This memo describes a search for the biaxial strain in the (100) plane at which SnO2 (rutile) has a band gap of 0.94 eV, with a tolerance of 0.02 eV. The calculations use PBEsol in Elk 10.4.9. The calculations were performed on structures that had been relaxed beforehand with HSE06. Calculations are available only at the following settings: 0, +1, +2 and +3 %.

A first calculation at 0 % yields 1.06 eV.

The opening run was placed at the end of the range and returned a value above the target. This leaves candidate settings on one side only. The run at +1 % follows and yields 0.95 eV. This meets the tolerance, and the search is complete after two runs.